Search among chlorine-doped crystals for a target substitution energy

The question is which of 11 chlorine-doped crystals has a substitution energy equal to −1.31 eV to within 0.08 eV. Candidates are calculated one after another with r2SCAN+D3(BJ), using the unnamed code.

The change in volume per atom of each candidate, known from earlier calculations, is listed below.

```
candidate   crystal structure                      defect  change in volume (%)
HfSe2               CdI2 type  Cl-doped, cell of 27 atoms                 −0.75
PtTeS                   P-3m1  Cl-doped, cell of 24 atoms                  2.22
TiPt3Se7S                  Pm  Cl-doped, cell of 24 atoms                 −0.47
CaCu2O3                  Pmmn  Cl-doped, cell of 48 atoms                  2.34
Bi4Se3                   R-3m  Cl-doped, cell of 28 atoms                  0.64
TaMoSe2S2               P-6m2  Cl-doped, cell of 24 atoms                  0.37
ZrHf2S6                 P-3m1  Cl-doped, cell of 36 atoms                 −0.19
Hf4TaTe4S6              P-3m1  Cl-doped, cell of 60 atoms                 −0.69
TiS                   WC type  Cl-doped, cell of 54 atoms                  0.12
CsOs2O6                 Fd-3m  Cl-doped, cell of 36 atoms                  2.39
In2Ag2Se3S                 C2  Cl-doped, cell of 32 atoms                  2.15
```

Selection rule, valid for chlorine-doped crystals: a larger change in volume per atom mostly indicates a higher substitution energy, according to earlier results. For Cl-doped ZrHf2S6, the first crystal calculated, the substitution energy comes out as −0.20 eV. Above target. Selecting a smaller change in volume per atom: Cl-doped Hf4TaTe4S6, change in volume per atom −0.69 %, result −1.33 eV. This crystal meets the criterion, which concludes the search.